## Volume per atom of Ce (fcc) as a function of pressure

The question is which pressure brings the volume per atom of Ce (fcc) to 25.61 Å³, within 0.20 Å³. It is answered by PBE calculations carried out with the unnamed plane-wave code. Runs are available at -2, -1, 0, 0.3, 0.7, 1.5, 3, 5 and 7.5 GPa and at no intermediate or further settings.

The first run, at 0 GPa, gives 26.48 Å³. It is known that pressure lowers the volume per atom. With the current value too high, this points to 0.7 GPa as the next setting. The run gave 26.03 Å³. Drawing a straight line through the last two points puts the target near 1.35 GPa. The run at 1.5 GPa, the nearest available setting, gives 25.55 Å³. This is sufficiently close to the target of 25.61 Å³, so the search ends after three runs.